Searching crystals that contain arsenic for a target minimum direct gap

Among 15 crystals that contain arsenic, we search for one whose minimum direct gap is 0.92 eV within 0.07 eV. The candidates are calculated one by one with HSE06@PBE, using GPAW. The crystal structures had been relaxed with PBE before these calculations.

Each candidate's mean atomic mass is already available and is shown in the table.

| candidate | structure | mean atomic mass (u) |
|---|---|---|
| B6As5N | P31m | 37.79 |
| Na4Zn4AsP3 | P-43m | 43.44 |
| Al3GaAs3P | Cm | 50.80 |
| B2SbAs | R3m | 54.58 |
| NaMgAs | P4/nmm | 40.74 |
| Na2TaAsO6 | R-3 | 39.78 |
| Ca2Mg4Bi3As | Cm | 87.92 |
| K4BeAsP | R3m | 38.76 |
| Na2LiGaAs2 | Cmce | 45.41 |
| AlInAsP | R3m | 61.92 |
| Ga3As2P | Imm2 | 65.00 |
| AlGaSbAs | Pmm2 | 73.35 |
| Al2BAs2P | Imm2 | 40.93 |
| Al6AsP5 | P3m1 | 32.64 |
| CdAs | Pbca | 93.67 |

In crystals that contain arsenic, as earlier results show, the minimum direct gap mostly decreases as the mean atomic mass becomes higher. This served as our guide in the search.

The search begins with Ca2Mg4Bi3As. Its minimum direct gap is 1.01 eV.

Since the value is too high, the next choice is CdAs, with a higher mean atomic mass of 93.67 u. Its result is 0.86 eV.

This crystal therefore meets the requirement, which completes the search after two runs.